The question is at which pressure the bulk modulus of GaP (zinc blende) reaches 93.65 GPa, within 2.00 GPa. I answered it with PBEsol calculations in VASP 6.6.1. Runs are possible only at 0, 2, 4 and 8 GPa.

Run one, at 0 GPa: 85.46 GPa. With the first run at the limit of the range giving a value that was too low, every remaining setting lies on one side of it. Next in line was 4 GPa, which gave 102.44 GPa. A straight line through the last two runs reaches the target at about 1.9 GPa. The nearest available setting is 2 GPa, which gives 94.24 GPa. This meets the target of 93.65 GPa within the tolerance, and the search stops after three runs.